**Selecting by ionisation energy from a set of films with (11-20) faces that contain phosphorus**

Calculations with HSE06@PBE in GPAW, one candidate at a time, are used to find which of 16 films with (11-20) faces that contain phosphorus has an ionisation energy of 3.150 eV, within 0.100 eV. These calculations start from structures that had already been relaxed with PBEsol. From earlier calculations we already know the band gap of every candidate. These values are collected in the following table.

```
candidate,crystal structure,film,band gap (eV)
Zn2PI(11-20),P3m1,6.1 Å,2.894
K4HgP2(11-20),R-3m,8.4 Å,0.953
GaAlP2(11-20),P3m1,9.6 Å,2.354
Ga2AsP(11-20),R3m,3.9 Å,2.383
Ga2In2Sb3P(11-20),–,"9 Å, P at the surface",1.571
Al2GaP3(11-20),P3m1,3.9 Å,2.886
Mg3P2(11-20),P-3m1,12.4 Å,1.631
B10Sb2P3N5(11-20),–,"7 Å, Sb at the surface",1.229
AlBP2(11-20),P3m1,3.5 Å,1.910
Al2GaAsP2(11-20),P3m1,7.8 Å,1.881
GaP(11-20),wurtzite,11.5 Å,2.170
In2AsP(11-20),P3m1,6.3 Å,1.682
B10As2P3N5(11-20),–,"7 Å, As at the surface",1.119
Al2InAsP2(11-20),P3m1,6.0 Å,1.112
K4ZnP2(11-20),R-3m,8.4 Å,0.931
AlGa2SbP2(11-20),–,"8 Å, Sb at the surface",1.466
```

We can be guided by a trend seen before in films with (11-20) faces that contain phosphorus: those with a larger band gap mostly have a higher ionisation energy.

Starting with Ga2In2Sb3P(11-20), we find an ionisation energy of 5.241 eV. The result is above the target. The next candidate should have a smaller band gap, so we take K4ZnP2(11-20) (0.931 eV) and obtain 3.237 eV. This is the crystal we were looking for, so the search ends after two runs.